The question is at which thickness of a film with (110) faces the band gap of PbSe (rock salt) reaches 1.045 eV, within 0.050 eV. Calculations with r2SCAN in the unnamed plane-wave code answer it. The geometry of each crystal was relaxed beforehand, using PBEsol. The calculations cover only the settings 4.4, 8.7, 13.1 and 17.5 Å.

A first run is made at 4.4 Å. The result is 1.871 eV. Too high a result at the end of the range leaves only one direction open. The first run gave such a result. The next run therefore uses 8.7 Å. It yields 1.363 eV. The value moved toward the target but did not reach it. So the next run is at 13.1 Å, further along. It gives 1.057 eV. This lies close enough to the target of 1.045 eV. The search stops after three runs.